Calculations with HSE06@PBE in GPAW serve to locate the shear strain between [001] and [010] at which In2SiGeO7 (Cm) reaches a minimum direct gap of 4.339 eV, within 0.004 eV. All calculations start from structures previously relaxed with PBEsol. Only the settings 0, +2.25, +4.5 and +6.75 % were available for the runs.

With the setting at +6.75 %, the first result is 4.257 eV. A value below the target came from the very first run, which used an extreme setting. Only the settings on the opposite side are left, and +2.25 % is tried next, giving 4.324 eV. The last step went the right way but not far enough, so the next run is at 0 %, further on. It gives 4.341 eV. This is within the tolerance, and the search ends after three runs. Exactly 4.339 eV would, by interpolation between the runs, correspond to about +0.26 %.